# Exercise: the pressure that gives AlHO2 (Pmn2_1) a chosen lattice parameter c

Exercise: at which pressure does the lattice parameter c of AlHO2 (Pmn2_1) reach 4.673 Å, within 0.004 Å? Calculations with SCAN in VASP answer this. The search is restricted to 0, 2.5, 5 and 10 GPa, since no other settings can be run.

Run 1, at 0 GPa, gives 4.694 Å. With the value too high and given that pressure usually shortens the lattice parameters, the search moves to 2.5 GPa. Result: 4.673 Å. Close enough to 4.673 Å, within the tolerance. Done.